The volume per atom of 11 crystals that contain tin is calculated one candidate at a time, with GFN1-xTB in tblite, until one reaches 32.090 Å³ within 0.200 Å³. For all candidates the mean atomic mass is known and listed below.

```
candidate  structure  mean atomic mass (u)
GeSn            Iba2                 95.67
Si5Ge6Sn        P3m1                 57.91
Ge2Sn           C2/m                 87.99
SiGe6Sn           Cm                 72.82
SiGeSn2         C2/m                 84.53
SiSn3           Fmm2                 96.05
GeSnC14         Amm2                 22.47
Si3Ge5Sn4         Cm                 76.85
Si3Sn            R3m                 50.74
Si5Sn3          C2/c                 62.07
Si9Sn             Cm                 37.15
```

The choice is guided by earlier results for crystals that contain tin: a higher mean atomic mass usually comes with a larger volume per atom.

SiGeSn2 is calculated first and gives 27.185 Å³. The value lies below the target, so SiSn3 is chosen for its higher mean atomic mass, 96.05 u. It yields 32.095 Å³. This meets the target within the tolerance, so the search ends here with this crystal.